Among 14 crystals of three elements, one with a density of 14.74 g/cm³ ± 0.30 g/cm³ is to be found. MACE-MPA-0 calculations in MACE are made for one candidate at a time.

The mean atomic mass is already known for each candidate and is listed below.

```
candidate          mean atomic mass (u)
NiRu2Si6 (Immm)                    47.7
MgHgS2 (P-4m2)                     72.3
GdB5C (P4mm)                       31.9
Hf2NiIr (P4/mmm)                  152.0
GaIn2P3 (Cm)                       65.4
TaGaO4 (I4_1/amd)                  52.4
ZrGe3O8 (P2/m)                     36.4
Si4Ge7Sn3 (R3m)                    69.8
GdLuO3 (P3m1)                      76.0
AlAg6Bi (Pmm2)                    110.4
CrWB2 (Amm2)                       64.4
MgSiN2 (I-42d)                     20.1
ZrHfN2 (C2/m)                      74.4
AlSbO4 (P3_121)                    35.5
```

Previous calculations on crystals of three elements mostly show a higher density for those with a higher mean atomic mass. The search was guided accordingly.

The first candidate is ZrGe3O8, for which 5.71 g/cm³ is obtained.

With the result below the target, AlAg6Bi is calculated next, as its mean atomic mass of 110.4 u is higher. This yields 9.45 g/cm³.

The value lies below the target, and a candidate with a higher mean atomic mass is taken: Hf2NiIr (152.0 u), which gives 14.88 g/cm³.

This crystal is therefore the one that was sought, and the search ends after three runs.